**Searching films with (11-20) faces for a given ionisation energy**

The search covers 10 films with (11-20) faces. Goal: an ionisation energy of 6.14 eV, within 0.09 eV. Each candidate is run separately with WC in SIESTA. Before these calculations, all structures had been relaxed with r2SCAN.

For each candidate, earlier calculations have already given the band gap:

| candidate | crystal structure | film | band gap (eV) |
|---|---|---|---|
| In5As4P(11-20) | R3m | 4.3 Å | 1.71 |
| In5Sb2AsP2(11-20) | R3m | 6.5 Å | 0.48 |
| GeSn4Te4Se(11-20) | R3m | 4.3 Å | 0.95 |
| TiSiC2(11-20) | P3m1 | 9.7 Å | 0.92 |
| Zn5Te4Se(11-20) | R3m | 6.4 Å | 1.80 |
| Al3AsPN(11-20) | P3m1 | 7.3 Å | 1.32 |
| LiTaO3(11-20) | R3c | 5.2 Å | 3.90 |
| SrCuAs(11-20) | P6_3/mmc | 4.2 Å | 1.16 |
| Ga2In3As5(11-20) | R3m | 8.4 Å | 1.07 |
| GaInO3(11-20) | R3c | 10.5 Å | 1.36 |

Among films with (11-20) faces, those with a larger band gap mostly have a higher ionisation energy, according to earlier results. The choice follows that. Starting with Al3AsPN(11-20) gives 5.17 eV. Below target, so Zn5Te4Se(11-20) is chosen for its larger band gap of 1.80 eV. It yields 5.38 eV. Joining the last two results by a straight line points to a band gap of roughly 3.54 eV. LiTaO3(11-20) lies nearest with 3.90 eV and yields 6.17 eV. The search ends here, after three runs. This crystal is the one sought.